This section finds the biaxial strain in the (001) plane that gives ZrCuSi2 (P4/nmm) a volume per atom of 14.992 Å³. The tolerance is 0.020 Å³. PBEsol calculations in VASP 6.6.1 are used. Runs are possible only at -3, -2, -1 and 0 %.

The search begins at 0 %, which gives 15.135 Å³.

So far the value is too high. We know that stretching a crystal usually gives it more volume. The search therefore moves to -1 % and obtains 14.979 Å³.

That is close enough to 14.992 Å³. No further runs are needed.